Determination of the share of C replaced by Ge at which SiC (wurtzite) reaches a target volume per atom

This search determines the share of C replaced by Ge that brings the volume per atom of SiC (wurtzite) to 12.7 Å³, within 0.5 Å³. Calculations use LDA and are performed in SIESTA. Runs are available only at the following settings: 0, 33.3, 66.7, 83.3 and 100 %.

At 83.3 %, the calculated value is 18.7 Å³.
Since the value exceeds the target and a single point gives no slope, a run at 33.3 % follows. Result: 13.0 Å³.
The search is terminated: the tolerance is satisfied after two runs.